The question addressed is which biaxial strain in the (110) plane gives SiC (zinc blende) a volume per atom of 10.265 Å³ to within 0.030 Å³. The answer comes from a series of PBEsol calculations in Quantum ESPRESSO. No runs can be made between the listed settings, which are -2.25, -1.5, -0.75 and 0 %.

The first run, at -2.25 %, gives 9.954 Å³.

The value obtained so far is too low. Because stretching a crystal usually gives it more volume, the search moves to -0.75 %, which gives 10.207 Å³.

Continuing in the same direction, which proved correct but insufficient, the run at 0 % yields 10.336 Å³.

The search ends without a setting that satisfies the tolerance. Its best result comes from -0.75 %, at 10.207 Å³. Since the target of 10.265 Å³ falls between the values for the adjacent settings -0.75 % and 0 %, a linear estimate between them puts the matching setting near -0.41 %.

All of these runs are collected in the following table, in the sequence in which they were carried out.

| strain (%) | volume per atom (Å³) |
|---|---|
| -2.25 | 9.954 |
| -0.75 | 10.207 |
| 0 | 10.336 |